**A worked search: matching a target density among crystals of three elements**

Which of 10 crystals of three elements has a density of 3.664 g/cm³, within 0.100 g/cm³? We calculate the density with MACE-MPA-0+D3(BJ) in MACE, one candidate at a time.

Each candidate's mean atomic mass is known in advance and appears in the table.

```
candidate,structure,mean atomic mass (u)
Cs2SiF6,Fm-3m,45
B2SbAs,P-4m2,55
Ca2PtO4,Pbam,48
GaIn4As5,Imm2,90
Bi2Se2S,R-3m,122
LiH2N,I-4,6
Y2InN3,Immm,56
W3MoSe8,Imm2,107
Cd3Se2S,Cmc2_1,88
AlGa4As5,I-4m2,68
```

When we look at earlier results for crystals of three elements, a higher mean atomic mass tends to go with a higher density. That gives us a sensible way to choose. Our first calculation is for GaIn4As5, with a result of 5.445 g/cm³. To bring the value down toward the target, we try Y2InN3, with a lower mean atomic mass of 56 u. The result is 6.686 g/cm³. The rule of thumb did not hold for Y2InN3, whose result moved away from the target. Other things besides the mean atomic mass play a role, so the search goes on. We are above the target, so we go to LiH2N, whose mean atomic mass of 6 u is lower. This gives 1.218 g/cm³. Too low. The next candidate should have a higher mean atomic mass, so we take Ca2PtO4, at 48 u, and get 6.437 g/cm³. Too high. The next candidate should have a lower mean atomic mass, so we take Cs2SiF6, at 45 u, and get 3.723 g/cm³. This crystal matches the target closely enough, and the search is complete.